Among 11 crystals that contain germanium, we want one whose band gap is 0.6 eV, within 0.1 eV. The band gap is calculated for each candidate in turn, with HSE06 in the unnamed code. All structures used here come from an earlier relaxation with PBE. Here is the known mean atomic mass for every candidate.

| candidate | structure | mean atomic mass (u) |
|---|---|---|
| GeSnO4 | Immm | 43 |
| GeF2 | P4_12_12 | 37 |
| VGe2SbO6 | Amm2 | 41 |
| RuGe | CsCl type | 87 |
| GeSnO4 | Cmmm | 43 |
| SiGe11 | Cm | 69 |
| Ge3P4 | Fd-3m | 49 |
| Si9Ge | I-4m2 | 33 |
| Sc2GeTe3Se | Imm2 | 89 |
| Ag2GeS3 | Cc | 64 |
| SiGe4SnN8 | R3m | 39 |

Among crystals that contain germanium, those with a higher mean atomic mass mostly have a smaller band gap, judging by earlier results. That shapes which candidate we try.

First up is Ag2GeS3, with a band gap of 1.3 eV.

Above target, so on to SiGe11, where the mean atomic mass is higher (69 u). It gives 0.6 eV.

So this is the one, and the search ends here.